Which of the crystals that contain tellurium has the wanted band gap

We look for a crystal with a band gap of 3.74 eV within 0.10 eV among 14 crystals that contain tellurium. Each candidate gets its own G0W0@PBE calculation in ABINIT. The structures come from a prior relaxation with PBEsol.

For each candidate, the mean atomic mass is already known:

| candidate | structure | mean atomic mass (u) |
|---|---|---|
| Li2Te | antifluorite | 47.2 |
| MgHgTeSe | Pmm2 | 107.9 |
| Zn2TeSe | P3m1 | 84.3 |
| Cd3Te2S | P3m1 | 104.1 |
| ZnTeO4 | F-43m | 42.8 |
| RbKTe | half-Heusler | 84.1 |
| Mg3Te2Se | P3m1 | 67.8 |
| CdTe | wurtzite | 120.0 |
| BeTe | wurtzite | 68.3 |
| K2Te | antifluorite | 68.6 |
| ZnTe | P6_422 | 96.5 |
| ZnCdTeSe | P3m1 | 96.1 |
| Ca3Te2Se | P-6m2 | 75.7 |
| MgCdTe2 | P-4m2 | 98.0 |

Earlier results for crystals that contain tellurium show that those with a higher mean atomic mass mostly have a smaller band gap. We use this to guide the choice.

1. A first calculation for MgHgTeSe yields 0.99 eV.
2. The value lies below the target, so the next candidate has a lower mean atomic mass: Mg3Te2Se at 67.8 u, giving 3.09 eV.
3. Fitting a straight line to the last two results places the target at a mean atomic mass of about 55.4 u. Li2Te, at 47.2 u, is the closest of those left, and its result is 3.78 eV.

This meets the target 3.74 eV, so this crystal is the one we look for. The search ends after three runs.